This record follows a search for the biaxial strain in the (110) plane that brings the product of resistivity and mean free path of TaAl3 (I4/mmm) to 49.616 ×10⁻¹⁶ Ω m², within 0.300 ×10⁻¹⁶ Ω m². All runs used PBEsol in the unnamed code. Keep in mind that runs exist for -3.6, -2.4, -1.2 and 0 % only.

The search begins with a run at -2.4 %. The result is 54.262 ×10⁻¹⁶ Ω m². This value is too high. With only one run we cannot tell in which direction to move, so we try -1.2 % next and get 53.487 ×10⁻¹⁶ Ω m². That moved in the right direction but fell short, so we go on to 0 % and get 49.689 ×10⁻¹⁶ Ω m². This is within the tolerance, so the search stops here.

Here are all the runs from this section, in the order they were made.

| strain (%) | resistivity × mean free path (×10⁻¹⁶ Ω m²) |
|---|---|
| -2.4 | 54.262 |
| -1.2 | 53.487 |
| 0 | 49.689 |